For ScInO3 (R32), the pressure giving a lattice parameter a of 5.351 Å within 0.003 Å is located with PBEsol calculations in VASP. Runs are restricted to 0, 2, 4, 6 and 8 GPa, and no other settings can be used.

The first run, at 0 GPa, gives 5.408 Å. It is known that pressure usually shortens the lattice parameters. With the current value too high, 4 GPa was therefore chosen next, and 5.377 Å was obtained. A straight line through the last two runs reaches the target at about 7.4 GPa. The nearest available setting is 8 GPa, which gives 5.351 Å. With this, 5.351 Å is matched within the tolerance after three runs, and the search is closed.